# Adjustment of biaxial strain in the (10-10) plane for a prescribed in-plane stress of CoNiSi4 (R-3m)

At which biaxial strain in the (10-10) plane does the in-plane stress of CoNiSi4 (R-3m) reach -0.558 GPa, within 0.200 GPa? This is determined by calculations with CHGNet 0.3.0 in the chgnet package. No settings other than -2, -1, +1 and +2 % were considered in the calculations.

The search is started at +1 %, where 0.980 GPa is obtained. The next run used -2 %, which gave -2.045 GPa. This setting was chosen on the side indicated by physics, since more stretching needs more tensile stress and the preceding value was too high.

A linear estimate through the last two results gives about -0.5 %. The closest available setting, -1 %, is used next and yields -0.525 GPa. The target -0.558 GPa is thereby reached within the tolerance, and no further runs were made.